## The share of Ge replaced by Si needed for a given mean nearest-neighbour distance of Pt2Ge (P-62m)

For Pt2Ge (P-62m), the task is to find the share of Ge replaced by Si at which the mean nearest-neighbour distance comes to 2.420 Å, give or take 0.003 Å. The runs were done with PBEsol in VASP. Keep in mind that we can only run the calculations at 0, 33.3, 66.7 and 100 %, so the answer has to be one of those settings.

The first run, at 66.7 %, gives 2.461 Å. That is too high, and one run alone does not tell which way to go, so the second run is at 100 %. It gives 2.422 Å. Since this is within the tolerance, the search is finished, with two runs in total.